# Searching crystals that contain cadmium for a set bulk modulus

Among 11 crystals that contain cadmium, the aim was a bulk modulus of 63.7 GPa to within 1.0 GPa. Each candidate was calculated in turn with PET-OMat-S in UPET. The table below lists the mean nearest-neighbour distance of each candidate from earlier calculations.

```
candidate      structure  mean nearest-neighbour distance (Å)
ZnCd7Te4Se2S2         Pm                                 2.66
Mg7Zn2CdSe4S6         P1                                 2.46
CdSnSb2             P3m1                                 2.85
Zn2CdHgTe4         P-42m                                 2.74
CdNiO2              R-3m                                 2.20
CdGeAsN             P3m1                                 2.11
ZnCd2Hg2Te5         Imm2                                 2.82
Cd8TeSe4S3           R3m                                 2.63
BeCdHgSe3           P3m1                                 2.46
Mg3Be3Cd2S8         Cmm2                                 2.30
Be3Cd3SeS5            Cm                                 2.23
```

Among crystals that contain cadmium, earlier results had shown that the bulk modulus was mostly lower where the mean nearest-neighbour distance was larger. We used this to pick candidates.

We started with CdNiO2, which gave 156.5 GPa. To bring the value down, we picked CdSnSb2, with a larger mean nearest-neighbour distance of 2.85 Å, and obtained 35.3 GPa. The value fell short of the target, so we moved to a smaller mean nearest-neighbour distance and took Cd8TeSe4S3 (2.63 Å), which gave 45.4 GPa. From a straight line through the two latest results, the target lay near a mean nearest-neighbour distance of 2.23 Å. We took Be3Cd3SeS5, at 2.23 Å, and obtained 63.8 GPa. This was the crystal the search had been looking for, found after four runs.